Among 10 crystals that contain barium, one with a Debye temperature of 331.17 K within 10.00 K is sought. The calculations use HSE06 in the unnamed plane-wave code, one candidate at a time. Earlier calculations already provide mean nearest-neighbour distance for all candidates, summarised in this table.

```
candidate           mean nearest-neighbour distance (Å)
Ba2TaGaO6 (Fm-3m)                                 2.168
KBaTa2O6 (Fm-3m)                                  2.185
BaMgAl3 (I-4m2)                                   2.902
BaMgSi3 (I-4m2)                                   2.814
Ba2AgSbO6 (I4/m)                                  2.141
BaMgGa3 (I-4m2)                                   2.850
Ba2TiTaO6 (Fm-3m)                                 2.183
BaSrZrPdO6 (F-43m)                                2.164
Ba6SiGeO2 (P4/mmm)                                2.903
Ba4CaO5 (I4/m)                                    2.566
```

For crystals that contain barium, earlier results indicate that Debye temperature mostly falls where mean nearest-neighbour distance is larger. The search uses this to pick candidates.

Starting with Ba2TaGaO6, the calculation gives 479.22 K. Too high. Next is Ba4CaO5, whose mean nearest-neighbour distance of 2.566 Å is larger, with a result of 326.99 K. The search is complete after two runs, since this crystal meets the target.